### Share of Si replaced by Ge as a means of setting the volume per atom of Pt2Si (P-62m)

We seek the share of Si replaced by Ge at which the volume per atom of Pt2Si (P-62m) equals 14.631 Å³ to within 0.040 Å³. The calculations use r2SCAN as implemented in GPAW 26.7.0. Runs are limited to 0, 33.3, 66.7 and 100 %, and no intermediate settings are available.

Starting at 100 %, we obtain 15.493 Å³.

At the extreme setting used first, the value was too high. Settings on one side are therefore the only ones left, and 33.3 % was tried next. It gave 14.903 Å³.

A linear estimate from the last two results places the target near 3 %. We therefore run at 0 %, the closest available setting, and obtain 14.648 Å³.

This lies within the tolerance, and the search is complete after three runs in total.